The band gap of Al2O3 (R3m) should come to 2.82 eV, within 0.10 eV. Runs with PBEsol in VASP 6.6.1 search for the share of Al replaced by Ga that gives it. We can run at 0, 25, 50, 75 and 100 % only.

A first run at 25 % yields 3.35 eV. That is too high, and one run does not show which way to go, so a second run follows at 75 %: 2.28 eV.

A straight line through the two latest runs hits the target at about 50 %. At 50 %, the nearest available setting, the result is 2.82 eV. With this result inside the tolerance, the search is complete.

For reference, here are all runs described above, in the order they were made:

```
share replaced (%)  band gap (eV)
25                           3.35
75                           2.28
50                           2.82
```